Goal: a density of 8.37 g/cm³ for NbMoCN (R3m), within 0.02 g/cm³, by adjusting the pressure. All runs use PBE in VASP 6.6.1. The workflow only runs at a fixed set of settings, so I can choose among 0, 3, 6, 9 and 12 GPa and no other values.

Starting at 3 GPa, I get 8.28 g/cm³.
At this point the result was too low. It is known that pressure raises the density, so the next run used 6 GPa and gave 8.37 g/cm³.
With that, the target is met and no further runs are needed.